## Adjusting biaxial strain in the (0001) plane to reach a target strain normal to the plane for AlGaSbAs (P3m1)

Question: at which biaxial strain in the (0001) plane does the strain normal to the plane of AlGaSbAs (P3m1) reach 0.4 %, within 0.1 %? Answered with optB88-vdW calculations in CP2K 2026.2. The available settings are -2, -1, +1 and +2 %, and no runs can be made at other values.

The first run, at +1 %, gives -0.4 %. So far the result is too low. Because a crystal that is stretched in a plane usually gets thinner across it, the search moves to -1 %. The result there is 0.4 %. That lies close enough to the target of 0.4 %, and the search stops here after two runs.